Goal: a band gap of 1.705 eV for Mo2SeS3 (single layer), within 0.005 eV, by choice of strain along a shortest lattice vector under uniaxial stress. The runs are done with PBEsol in VASP. The choice of settings is limited to -1.6, -0.8, 0, +0.8 and +1.6 %.

At -1.6 %, the first calculation yields 1.768 eV.

The first result, taken at an end of the range, was too high. This leaves only one direction open. Running with 0 % gives 1.735 eV.

The last two runs define a line that meets the target near +1.45 %. Running at +1.6 %, the nearest setting, gives 1.671 eV.

A straight line through the last two points hits the target at about +0.75 %. At +0.8 %, the closest available, we obtain 1.705 eV.

The result lies within the tolerance, and the target of 1.705 eV is met after four runs.